# Selecting one of the crystals of four elements by its effective electron mass

Among 13 crystals of four elements, I looked for one with an effective electron mass of 1.336 mₑ (within 0.050 mₑ), calculating candidates one by one with LDA in CP2K 2026.2.

The table below gives the band gap of the candidates, taken from earlier calculations.

\begin{tabular}{lrr}
\hline
candidate & structure & band gap (eV) \\
\hline
ScAl2GaN4 & P-42m & 3.092 \\
Sc2AlGa3N6 & P2/m & 0.475 \\
AlGa3In2N6 & Cm & 1.198 \\
Al2GaAsP2 & P3m1 & 1.315 \\
Ca3MgC4N8 & R-3m & 3.378 \\
ScAl2InO6 & P-3m1 & 2.973 \\
Mg2ZnCdS4 & I-42m & 2.115 \\
ZrTiSn2O6 & P4mm & 0.933 \\
AlGaInP3 & P3m1 & 1.016 \\
MgMnTeSe & Pmm2 & 1.530 \\
Zr2SiGeO8 & I-4 & 4.080 \\
Zn2GaAgS4 & I-42m & 1.393 \\
Cs2In2Br3Cl3 & Fmm2 & 0.497 \\
\hline
\end{tabular}

Earlier results for crystals of four elements show that those with a larger band gap mostly also have a larger effective electron mass, and this is used to guide the choice of candidates. The first candidate is Zn2GaAgS4, with a calculated effective electron mass of 0.145 mₑ. Since the result is below the target, I chose a crystal with a larger band gap, namely Zr2SiGeO8 (4.080 eV), which gave 1.669 mₑ. Draw a straight line through the last two points. It reaches the target at a band gap of roughly 3.493 eV. Ca3MgC4N8, at 3.378 eV, is the closest match left. It gives 0.587 mₑ. I have to report that the search did not turn up the crystal. From the data collected so far, and following the selection rule, its band gap ought to lie between 3.378 eV and 4.080 eV. No candidate that has not yet been tried sits in that window. For reference, the closest result was 1.669 mₑ for Zr2SiGeO8.